## Matching a target change in volume per atom within a set of point defects in crystals that contain bismuth

Here the aim was a change in volume per atom of -0.475 %, within 0.100 %, among 13 point defects in crystals that contain bismuth. Each candidate was calculated in turn at the PBE+D3(BJ) level in Quantum ESPRESSO 7.5.

For each candidate, the table below lists the distance to the site's neighbours from earlier calculations.

```
candidate    crystal structure                                            defect  mean distance to neighbours (Å)
BiSb3Se6                   R3m                                          16.7% Br                            2.975
Bi2Te3                    R-3m                                          7.14% Pb                            3.194
Bi4Te3                    R-3m                                           16.7% P                            2.940
Bi4Se3                    R-3m                        Pb-doped, cell of 28 atoms                            3.044
BiSb3Te5S                  R3m                        Se-doped, cell of 40 atoms                            2.834
Bi2Se3                    R-3m  4.76% Cl, −1% biaxial strain in the (0001) plane                            2.928
Bi3Te2S                  P-3m1                                           16.7% B                            2.478
BiSb5Te6                  P3m1                                            20% Ge                            2.742
BiSCl                     Pnma                                             25% P                            2.685
Bi2Te2Se                  R-3m  14.3% Sb, −1% biaxial strain in the (0001) plane                            3.112
BiSb3Te3Se3                R3m                        As-doped, cell of 30 atoms                            2.788
Bi2TeSe                   P3m1                        Cl-doped, cell of 36 atoms                            3.202
PbBi2Sb2Te7               P3m1                        Cd-doped, cell of 36 atoms                            3.053
```

Guided by earlier results for point defects in crystals that contain bismuth, candidates were chosen on the basis that a larger distance to the site's neighbours mostly goes with a larger change in volume per atom among them.

We began with BiSb3Se6 with 16.7% Br, whose change in volume per atom comes out as 4.571 %.

Next, Bi3Te2S with 16.7% B was chosen for its smaller distance to the site's neighbours of 2.478 Å, since the previous value was too high. It yields -1.148 %.

With the value below the target, we turned to BiSCl with 25% P, whose distance to the site's neighbours is larger at 2.685 Å, giving -0.406 %.

The search among crystals stopped here, with the sought crystal identified after three runs.